Goal: find which of 14 crystals that contain hafnium has a formation energy of -1.428 eV/atom, within 0.090 eV/atom. Candidates are calculated one at a time with PBEsol in SIESTA. For each candidate, the volume per atom from earlier calculations is listed below.

| candidate | volume per atom (Å³) |
|---|---|
| Zr6HfTiN8 (P2/m) | 11.5 |
| HfNi2PtSi4 (Pm) | 14.3 |
| HfW3O8 (P1) | 10.4 |
| HfV2W3 (Cmmm) | 15.5 |
| ZrHf (R-3m) | 22.0 |
| Zr3HfSi4 (Pmm2) | 17.6 |
| Hf2Nb4B3C2 (C2) | 13.0 |
| HfTaC2 (P-3m1) | 12.2 |
| Hf2Si2PI (P4mm) | 18.9 |
| Sr2ZrHfO6 (P4mm) | 13.9 |
| Hf4C3N (Pm-3m) | 12.1 |
| HfTa3Si4 (Pmm2) | 16.0 |
| HfTiMo2Si4 (Pm) | 14.8 |
| HfTiN2 (P-6m2) | 10.4 |

Earlier results show that for crystals that contain hafnium the volume per atom and the formation energy mostly rise together: a larger volume per atom, a higher formation energy. The choice follows this rule.

1. Run 1, Hf2Nb4B3C2: -0.684 eV/atom.
2. The result is above the target, so the next candidate has a smaller volume per atom. HfW3O8, at 10.4 Å³, gives -2.211 eV/atom.
3. A linear estimate from the last two results places the target near a volume per atom of 11.7 Å³. The closest remaining candidate is Zr6HfTiN8, at 11.5 Å³, which gives -2.189 eV/atom.
4. Too low. We move to a larger volume per atom and take HfTaC2 (12.2 Å³), which gives -0.450 eV/atom.
5. A straight line through the last two results meets the target at a volume per atom of about 11.8 Å³, so we calculate Hf4C3N, the nearest remaining at 12.1 Å³, and get -1.399 eV/atom.

With the target, -1.428 eV/atom, met, this is the crystal sought. The search ends after five runs.